Using G0W0@PBEsol in VASP, we calculate the minimum direct gap of 10 crystals of three elements one after the other until one reaches 4.556 eV within 0.200 eV. We take the crystal structures from relaxations carried out beforehand with r2SCAN.

For every candidate the mean atomic mass is already known. The table gives it.

<table>
<tr><th>candidate</th><th>mean atomic mass (u)</th></tr>
<tr><td>Si3GeO8 (C2/m)</td><td>23.74</td></tr>
<tr><td>YTlS2 (R-3m)</td><td>89.35</td></tr>
<tr><td>CaSnO3 (cubic perovskite)</td><td>41.36</td></tr>
<tr><td>AlGa2Sb3 (I-4m2)</td><td>88.62</td></tr>
<tr><td>AlGa2As3 (I-4m2)</td><td>65.20</td></tr>
<tr><td>LiTaO3 (R3c)</td><td>47.18</td></tr>
<tr><td>LaNbO4 (P-4m2)</td><td>49.30</td></tr>
<tr><td>CsSnBr3 (cubic perovskite)</td><td>98.27</td></tr>
<tr><td>Ga2AsP (P-4m2)</td><td>61.34</td></tr>
<tr><td>TlBiS2 (R-3m)</td><td>119.37</td></tr>
</table>

The choice of the next candidate follows a trend seen in earlier results for crystals of three elements: a higher mean atomic mass mostly comes with a smaller minimum direct gap. We take Si3GeO8 first and obtain a minimum direct gap of 6.773 eV. Since the result exceeds the target, the next candidate has a higher mean atomic mass. We take Ga2AsP (61.34 u) and find 1.802 eV. Drawing a straight line through the two latest results, we expect the target at a mean atomic mass of roughly 40.51 u. CaSnO3, with 41.36 u, lies nearest among the rest. It yields 4.590 eV. The result meets the target of 4.556 eV, so this crystal is the one sought.